In this example we search among 10 crystals that contain titanium. The goal is a formation energy of -1.4951 eV/atom, within 0.0900 eV/atom. We run PBEsol calculations in GPAW, one candidate after another. Before we start, let us look at what is known. Earlier calculations provide the mean nearest-neighbour distance of each candidate. The table lists them.

| candidate | structure | mean nearest-neighbour distance (Å) |
|---|---|---|
| Ti3WSi4 | Pm | 2.4588 |
| Zr2HfTiSi4 | Pm | 2.5549 |
| Ti2ZnCdO6 | R3 | 1.9269 |
| CaZrTiPbO6 | Pm | 2.0093 |
| Hf3TiMo8 | P-4m2 | 2.7761 |
| Cs2TiCl6 | Fm-3m | 2.6212 |
| BaTiSe3 | Amm2 | 2.6119 |
| CaTi2S4 | Imma | 2.3889 |
| BaSrTi2O6 | P4mm | 2.0917 |
| TiCd2SnO6 | R3 | 2.0212 |

Earlier results for crystals that contain titanium show a trend. Those with a larger mean nearest-neighbour distance mostly have a higher formation energy. We use this to guide our choice. The search starts at Hf3TiMo8. There the formation energy is -0.1206 eV/atom. The target is lower than this. We move to a crystal with a smaller mean nearest-neighbour distance. That is CaTi2S4, at 2.3889 Å. The result is -1.4459 eV/atom. That is a match. The crystal meets the target of -1.4951 eV/atom, and the search ends after two runs.